The goal was to find, among 10 crystals that contain molybdenum, a crystal with a formation energy of −0.24 eV/atom, give or take 0.05 eV/atom. Candidates were calculated one by one with WC in SIESTA 5.4.2.

Earlier calculations had already given the volume per atom of each candidate, as listed below.

| candidate | volume per atom (Å³) |
|---|---|
| BaMoO3 (cubic perovskite) | 13.05 |
| Nb7MoN8 (P2/m) | 10.58 |
| TiNb2MoN4 (P2/m) | 10.25 |
| VMoN (Imma) | 11.12 |
| NiMo (P2/m) | 12.99 |
| Mo2C (Pbcn) | 12.33 |
| Zn3MoN4 (Pmn2_1) | 12.13 |
| ZrTi2MoSi4 (Pmmm) | 15.18 |
| Al4CuMo (I4/mmm) | 17.57 |
| Al5Mo (P6_322) | 15.25 |

Previous calculations on crystals that contain molybdenum had shown a tendency for the formation energy to be higher when the volume per atom was larger. That tendency guided which candidate came next. The first candidate was ZrTi2MoSi4, with a formation energy of −0.47 eV/atom. That was too low, so the next candidate had a larger volume per atom: Al5Mo, with 15.25 Å³. It gave −0.24 eV/atom. The search stopped at Al5Mo, whose value of −0.24 eV/atom met the target. It had taken two runs.